Crystals that contain molybdenum: matching a target maximum zone-centre phonon frequency without LO shift

Among 8 crystals that contain molybdenum, one with a maximum zone-centre phonon frequency without LO shift of 203.1 cm⁻¹ is sought. The tolerance is 20.0 cm⁻¹. Candidates are calculated one after the other with PET-OMAD-S in UPET 0.3.1. The table below gives the known mean atomic mass of each candidate.

| candidate | structure | mean atomic mass (u) |
|---|---|---|
| NbWMo2Si8 | I-4m2 | 57.8 |
| Pt5Mo | P-62m | 178.6 |
| AuIrMo6 | Pm-3 | 120.6 |
| GaMo6P | Pm-3 | 84.5 |
| TiMoSnC | Pmm2 | 68.6 |
| Re2MoO9 | Cmmm | 51.0 |
| MoB2 | P6/mmm | 39.2 |
| TiMoN | I-4m2 | 52.6 |

Earlier results for crystals that contain molybdenum show a trend. Those with a higher mean atomic mass mostly have a lower maximum zone-centre phonon frequency without LO shift. This guides the choice. The rule applies only to crystals that contain molybdenum.

The search starts with GaMo6P. The result is 297.6 cm⁻¹.

Too high. The next pick is AuIrMo6, whose mean atomic mass is higher, at 120.6 u. The result is 242.5 cm⁻¹.

The result is too high. Next comes Pt5Mo, with a higher mean atomic mass of 178.6 u. Its value is 192.1 cm⁻¹.

It matches the target of 203.1 cm⁻¹. The search stops after three runs.